This search asks at which share of Al replaced by Pb the lattice parameter c of Al4CO4 (Cmc2_1) reaches 9.0996 Å, within 0.0100 Å. HSE06 calculations in the unnamed code answer it. Runs exist only at the following settings: 0, 3.12, 6.25 and 12.5 %.

Starting at 12.5 %, the calculation gives 9.3952 Å. A value that is too high at the outermost setting leaves only one direction open. The search therefore tries 3.12 % next and obtains 9.1365 Å. The result approaches the target but stops short, so we push on to 0 % and get 9.0966 Å. This value falls within the tolerance of the target, so the search ends here after three runs.